## Search over strain along [100] under uniaxial stress for a wanted density of PbTiO3 (P4mm)

Which strain along [100] under uniaxial stress gives PbTiO3 (P4mm) a density of 7.6 g/cm³ within 0.1 g/cm³? Runs with AM05 in SIESTA 5.4.2 answer this. Runs are possible only at -3.6, -2.4, -1.2 and 0 %.

At 0 %: 8.0 g/cm³. With the value from the extreme setting too high, the search moves inward to −2.4 %, which gives 7.8 g/cm³. The step helped but not enough. Continuing to −3.6 % gives 7.6 g/cm³. The search is complete after three runs, as this result lies within tolerance.